## A target surface energy among films with (111) faces

Among 10 films with (111) faces, which has a surface energy of 2.3 J/m²? We accept a deviation of 0.1 J/m². The surface energy comes from PBEsol calculations in VASP, one candidate at a time. The table below shows the mean nearest-neighbour distance of each candidate, as found in earlier calculations.

\begin{tabular}{lrrr}
\hline
candidate & crystal structure & film & mean nearest-neighbour distance (Å) \\
\hline
FeCo3(111) & Cu3Au type & 4.0 Å & 2.3856 \\
FePt3(111) & Cu3Au type & 4.5 Å & 2.6093 \\
HgPt3(111) & Cu3Au type & 4.6 Å & 2.7313 \\
Ni3Si(111) & Cu3Au type & 10.0 Å & 2.4275 \\
Cd3Ni(111) & Cu3Au type & 7.1 Å & 2.7804 \\
ScIn3(111) & Cu3Au type & 10.3 Å & 3.0687 \\
TiPd3(111) & Cu3Au type & 8.9 Å & 2.5864 \\
In2Au(111) & antifluorite & 7.5 Å & 2.8272 \\
Ru3Sb(111) & Cu3Au type & 9.0 Å & 2.6482 \\
CoCu3(111) & Cu3Au type & 4.1 Å & 2.4169 \\
\hline
\end{tabular}

In films with (111) faces, a larger mean nearest-neighbour distance tends to come with a lower surface energy. Earlier results show this, and it steers the next pick. The first candidate is Cd3Ni(111). Its surface energy comes out as 0.7 J/m². The result falls short of the target, so a smaller mean nearest-neighbour distance is needed. FeCo3(111) has 2.3856 Å and gives 2.5 J/m². A linear estimate from the last two points gives a mean nearest-neighbour distance of about 2.4295 Å. Of those left, Ni3Si(111) comes nearest, with 2.4275 Å. It gives 2.3 J/m². So this crystal is the one. The search took three runs.